Objective: the uniaxial strain along x at which Ga2Pt (Fm-3m) has a shortest interatomic distance of 2.578 Å, to within 0.003 Å. Method: PBEsol as implemented in the unnamed code. Calculations are available only at the following settings: -0.94, 0, +0.72 and +2.26 %.

An initial run at 0 % gives 2.564 Å. The current value is too low. Since stretching a crystal usually moves its atoms apart, the next run uses +2.26 % and gives 2.584 Å. The target lies between the results at 0 % and +2.26 %. The intermediate setting +0.72 % gives 2.570 Å. The search terminates with no qualifying setting. Between the neighbouring settings +0.72 % and +2.26 % the result crosses the target of 2.578 Å, but both values miss it by more than the tolerance. +2.26 % comes closest with 2.584 Å, and linear interpolation locates the target at roughly +1.60 %.